What thickness of a film with (100) faces brings the surface energy of B3PN2 (Imm2) to 1.316 J/m²? We accept anything within 0.030 J/m² and find it with LDA calculations in VASP. Keep in mind that runs are possible only at 4.1, 5.5, 6.9 and 8.3 Å, and at no other setting.

The first run is at 5.5 Å, and it gives 1.464 J/m².

That is too high, and from one run we can't tell which way to go. So we try 8.3 Å as well, which gives 1.334 J/m². That is within the tolerance of the target, so the search ends here.